### Searching indium-doped crystals for a target change in volume per atom

Search over 16 indium-doped crystals for a change in volume per atom of 0.910 % within 0.100 %. Method: PBEsol in VASP, one candidate per run. Earlier calculations give the distance to the site's neighbours of each candidate:

\begin{tabular}{lrrr}
\hline
candidate & crystal structure & defect & mean distance to neighbours (Å) \\
\hline
PbTiO3 & P4mm & In-doped, cell of 30 atoms & 2.10 \\
TaSi2 & P6\_222 & In-doped, cell of 27 atoms & 2.90 \\
CsCdBr3 & P6\_3/mmc & In-doped, cell of 30 atoms & 2.87 \\
AlAgO2 & P6\_3/mmc & In-doped, cell of 32 atoms & 2.10 \\
Li3Ga2Ag3 & P-6m2 & In-doped, cell of 24 atoms & 2.87 \\
Hf3Sn3N8 & R-3m & In-doped, cell of 28 atoms & 2.27 \\
Sc3Ta3Al2N2 & Amm2 & In-doped, cell of 30 atoms & 2.99 \\
Li2SiO3 & Cmc2\_1 & In-doped, cell of 36 atoms & 2.04 \\
ZrNbO4 & P-4m2 & In-doped, cell of 24 atoms & 2.10 \\
GeSnO4 & Pmn2\_1 & In-doped, cell of 24 atoms & 2.12 \\
Al5CuW2 & P4/mmm & In-doped, cell of 32 atoms & 2.80 \\
WN & P6\_3mc & In-doped, cell of 32 atoms & 2.31 \\
MgMoO4 & P2/c & In-doped, cell of 24 atoms & 2.16 \\
Al3Ga3As4P2 & P3m1 & In-doped, cell of 36 atoms & 2.57 \\
MgSnSb2 & R3m & In-doped, cell of 28 atoms & 2.88 \\
BaAl4 & I4/mmm & In-doped, −1.5\% biaxial strain in the (001) plane, cell of 25 atoms & 2.77 \\
\hline
\end{tabular}

In earlier results for indium-doped crystals, distances to the site's neighbours and changes in volume per atom mostly move in opposite directions, a larger distance to the site's neighbours going with a smaller change in volume per atom. This guides the choice.

1. In-doped AlAgO2 comes first and yields 4.097 %.
2. Too high, hence In-doped Al5CuW2, with distance to the site's neighbours 2.80 Å, which is larger. It gives 1.358 %.
3. The last two results, joined by a straight line, point to a distance to the site's neighbours near 2.91 Å. In-doped TaSi2, at 2.90 Å, comes nearest and gives 2.306 %.
4. Against the rule of thumb, In-doped TaSi2 lands further from the target. Distance to the site's neighbours alone does not decide, and the search goes on. To come down, the search turns to a larger distance to the site's neighbours: In-doped Sc3Ta3Al2N2 (distance to the site's neighbours 2.99 Å) yields 0.886 %.

This is the crystal sought. The search took four runs.